Strain along [0001] under uniaxial stress as a handle on the mean nearest-neighbour distance of TiVCN (R3m)

We look for the strain along [0001] under uniaxial stress that gives TiVCN (R3m) a mean nearest-neighbour distance of 2.0715 Å, within 0.0005 Å, using PET-OMAD-S calculations in UPET. You may choose from -1.2, 0, +1.2 and +2.4 %, and no other settings are possible.

At 0 %, the first run gives 2.0650 Å.

So far the result is too low, and it is known that stretching a crystal usually moves its atoms apart. The search therefore continues with +2.4 % and obtains 2.0718 Å.

Since this is within the tolerance, no further runs are needed. In total the search took two runs.

Exactly 2.0715 Å corresponds, by interpolation between the runs, to about +2.29 %.